**Selecting from crystals that contain oxygen by band gap**

The aim was to find, among 13 crystals that contain oxygen, a crystal with a band gap of 2.86 eV within 0.20 eV. Calculations used r2SCAN in the unnamed code, one candidate after another. We list below the formation energy of each candidate. The values come from earlier calculations.

```
candidate,structure,formation energy (eV/atom)
SrNiO3,P6_3mc,-1.94
Bi4TeSeO4,Cmmm,-0.99
BaSrHfTiO6,P4/nmm,-3.51
LaYSiGeO7,P1,-3.14
ZrSiGe2O8,P2/m,-2.39
HfNbPb2O6,P4/mmm,-2.43
Ba3Zr2TiO9,P-3m1,-3.53
CaLaTa2O6,Fm-3m,-2.98
Al4O5,Cmcm,-2.79
Ca2HfTiO6,P4/mmm,-3.41
La2AlInO6,R-3,-3.16
BaNiO2,Cmcm,-2.06
ZrHf2GeO8,R3m,-3.02
```

We guided the choice by a trend seen in earlier results for crystals that contain oxygen. Those with a higher formation energy mostly show a smaller band gap.

1. We began with Bi4TeSeO4, which gives 0.46 eV.
2. The result falls short of the target. BaNiO2, with its lower formation energy of -2.06 eV/atom, gives 0.85 eV.
3. The value is too low. The next candidate, CaLaTa2O6, has a lower formation energy of -2.98 eV/atom and gives 0.00 eV.
4. The result for CaLaTa2O6 moved away from the target, against the rule of thumb. The formation energy is not all that counts. To raise the result, we chose Ba3Zr2TiO9, whose formation energy is lower (-3.53 eV/atom). This gives 3.00 eV.

Its value matches 2.86 eV within the tolerance, so this crystal is the one we looked for.